The question addressed here is which pressure brings the mean nearest-neighbour distance of KLaAs (Imm2) to 3.033 Å, to within 0.005 Å, and it is answered by a series of r2SCAN calculations with VASP. Runs are available at 0, 2, 4 and 6 GPa and at no other setting.

Starting at 0 GPa, we obtain 3.123 Å. As the current result is too high and pressure usually brings the atoms closer together, the search continues on the side this indicates, with 4 GPa. That run gives 3.058 Å. A linear estimate based on the two latest runs puts the target near 5.5 GPa. Running at 6 GPa, the nearest available setting, we obtain 3.032 Å. The target of 3.033 Å is thus met within the tolerance, which concludes the search.